We search for the pressure that brings the lattice parameter a of ZrPbSeO2 (P4/mmm) to 4.1264 Å ± 0.0050 Å, using PBE in VASP. Only 0, 3, 6 and 12 GPa can be used as settings for the runs.

The first run, at 0 GPa, gives 4.1805 Å. The search moves to 6 GPa, because the value is too high and pressure usually shortens the lattice parameters. The result there is 4.1298 Å. This is within the tolerance, so the search ends after two runs.